## Screening of films that contain copper for electron affinity

The search seeks, among 9 films that contain copper, one with an electron affinity of 2.6 eV to within 0.1 eV, calculating each candidate in turn with HSE06 in the unnamed plane-wave code.

The band gap of each candidate, known from earlier calculations, is listed below.

```
candidate          crystal structure    film  band gap (eV)
HfCu2Se3(110)                   C2/m  11.2 Å            1.7
Sr2ZnCu2S2O2(100)             I4/mmm   7.9 Å            1.9
CuScO2(11-20)                   R-3m   6.4 Å            3.6
SrCu2SiS4(100)                 I-42m  15.3 Å            2.5
AlCuO2(10-10)               P6_3/mmc   9.9 Å            2.9
Al2CuAgTe4(100)                I-42m  15.2 Å            1.3
Nb2Cu3O8(001)                    P-1  11.5 Å            3.0
Ba2Cu2O3(100)                   C2/m  19.4 Å            3.2
Cu2GeSe2S(100)                Cmc2_1  11.5 Å            1.5
```

The choice is guided by earlier results for films that contain copper, in which the electron affinity is mostly smaller where the band gap is larger.

1. The first calculation, of HfCu2Se3(110), yields 4.2 eV.
2. To lower the result, SrCu2SiS4(100), with a larger band gap of 2.5 eV, is calculated next: 3.1 eV.
3. The last two results, joined by a straight line, point to a band gap near 2.9 eV. Among those left, AlCuO2(10-10) at 2.9 eV is closest, and it gives 2.6 eV.

This meets the target of 2.6 eV within the tolerance, so the crystal is the one looked for.